**Selecting a crystal from the crystals of space group R3c by its band gap**

Calculations with CP2K at the PBE level were carried out candidate by candidate to find which of 9 crystals of space group R3c has a band gap of 1.349 eV within 0.100 eV. The geometries were taken from earlier relaxations performed with r2SCAN.

Each candidate's mean atomic mass, known in advance, is listed below.

```
candidate  mean atomic mass (u)
AgNbO3                       50
TiRuO3                       39
LuGaO3                       59
RuBiO3                       72
K3SbSe4                      69
MgSiO3                       20
K3NbSe4                      66
BiFeO3                       63
MgTiO3                       24
```

In earlier results for crystals of space group R3c, crystals with a higher mean atomic mass mostly had a smaller band gap, which guides the selection here.

For the first candidate, RuBiO3, the calculation gives 0.000 eV. As the result is too low, LuGaO3 was taken next because of its lower mean atomic mass, 59 u, and it gives 3.506 eV. On a linear estimate, the target should be met at a mean atomic mass near 67 u. K3NbSe4, with a mean atomic mass of 66 u, is the nearest of the remaining crystals and gives 1.738 eV. On a linear estimate from the two most recent results, the target corresponds to a mean atomic mass near 68 u. The closest remaining candidate is K3SbSe4, at 69 u. Its result is 1.407 eV. This matches the target of 1.349 eV within the tolerance, so this crystal is the one in question.